Among crystals that contain nickel, a crystal with the right mean nearest-neighbour distance

The task is to pick out, among 10 crystals that contain nickel, one with a mean nearest-neighbour distance of 2.52 Å, within 0.02 Å. Each candidate is calculated in turn with PBE in the unnamed plane-wave code.

Each candidate comes with a known mean atomic mass, collected in the table below.

```
candidate,mean atomic mass (u)
Ba4FeNiO8 (Pc),56.56
NiRuSiSn (Pmn2_1),76.64
Cd3Ni2AgPtSn3 (Pm),111.37
TiAlNi2 (Heusler),48.06
Co3NiSi8 (C2/m),38.35
NiPdGe2 (Pmn2_1),77.59
Ni2CuAg3Sn2 (P-4m2),92.75
VNiPt (Imm2),101.57
Al2Ni3Cu (P-6m2),48.93
RbNiCl3 (P6_3/mmc),50.10
```

In earlier calculations on crystals that contain nickel, a higher mean atomic mass has mostly been accompanied by a larger mean nearest-neighbour distance, which gives the search a sensible direction.

1. To start with, Ni2CuAg3Sn2 is calculated and gives 2.75 Å.
2. The value lies above the target. A lower mean atomic mass is needed, and Ba4FeNiO8, with 56.56 u, gives 2.04 Å.
3. A straight line through the last two results puts the target at a mean atomic mass of about 81.03 u. Of the crystals left, NiPdGe2 comes closest with 77.59 u, and it gives 2.44 Å.

The search closes here with nothing found. The results so far, read together with the rule that guided each choice, place the wanted mean atomic mass between 77.59 u and 92.75 u. No candidate left to try lies in that range, and the closest any result came was NiPdGe2's 2.44 Å.